Aim: to find which of 9 crystals that contain phosphorus has a density of 4.6 g/cm³, within 0.1 g/cm³. The density is calculated with r2SCAN+rVV10 in the unnamed code, one candidate at a time.

Known mean atomic mass of the candidates:

| candidate | mean atomic mass (u) |
|---|---|
| Ga3B5P2N6 (P3m1) | 25.58 |
| B6P5N (P-62m) | 19.48 |
| GaNi7P2 (I4/mmm) | 54.25 |
| Sc2PBrCl2 (P2/m) | 45.28 |
| AgBiP2Se6 (R-3) | 85.26 |
| VCrP2Se8 (C2) | 66.39 |
| Al2PN (P-3m1) | 24.74 |
| AlGa3As2P2 (R3m) | 55.99 |
| AlIn2P3 (P3m1) | 58.26 |

Among crystals that contain phosphorus, earlier calculations indicate that a higher mean atomic mass usually goes with a higher density, and the search is guided accordingly.

The first candidate is AlGa3As2P2, and its density comes out at 4.4 g/cm³.

Below target. Next: AlIn2P3, higher mean atomic mass (58.26 u). Result: 4.1 g/cm³.

The outcome for AlIn2P3 runs counter to the expected tendency. Clearly more than the mean atomic mass matters here. The search is continued. Since the value lies below the target, VCrP2Se8 is chosen for its higher mean atomic mass of 66.39 u. Its result is 4.6 g/cm³.

The crystal sought has thus been found, and the search is complete.